I want to know at which pressure the mean nearest-neighbour distance of TiMo4 (R-3m) reaches 2.6492 Å, within 0.0009 Å. I answer this with PBEsol calculations in VASP. The available runs cover 0, 2, 4 and 6 GPa and nothing in between.

The run at 4 GPa comes out at 2.6430 Å. With the value too low, I used what is known from physics: pressure usually brings the atoms closer together. That pointed me to 0 GPa, and the run gave 2.6549 Å.

Drawing a straight line through the last two results puts the target at about 1.9 GPa. At 2 GPa, the nearest setting I can use, the result is 2.6487 Å. This lies close enough to the target of 2.6492 Å, and I stopped after three runs.